We seek, among 8 films with (100) faces, a crystal with a net spin moment per atom of 0.337 μB to within 0.020 μB. Each candidate is calculated in turn with PBE, using SIESTA 5.4.2.

Previous calculations have already established the mean nearest-neighbour distance of the candidates, and these values are listed here.

```
candidate	crystal structure	film	mean nearest-neighbour distance (Å)
VNi4Si2Ge(100)	–	9 Å, V at the surface	2.3444
AlCo2Ni(100)	I4/mmm	7.1 Å	2.4431
VPt3(100)	I4/mmm	5.8 Å	2.7024
VO2(100)	P4_2/mnm	9.1 Å	1.8481
CoNi3PdPt(100)	–	13 Å, Pd at the surface	2.5147
AlCoNi3Pt(100)	–	13 Å, Al at the surface	2.5015
CoCu2(100)	I4/mmm	6.1 Å	2.4202
CoNi3PtRu(100)	–	13 Å, Ru at the surface	2.5123
```

For films with (100) faces, earlier results suggest a simple guide: a larger mean nearest-neighbour distance usually comes with a larger net spin moment per atom. The choice of candidates follows this rule. Taking CoNi3PdPt(100) as the first candidate, we obtain a net spin moment per atom of 0.779 μB. Since the result exceeds the target, we turn to a smaller mean nearest-neighbour distance and take VO2(100), with 1.8481 Å, which gives 0.333 μB. This is the crystal that was sought, and the search ends here.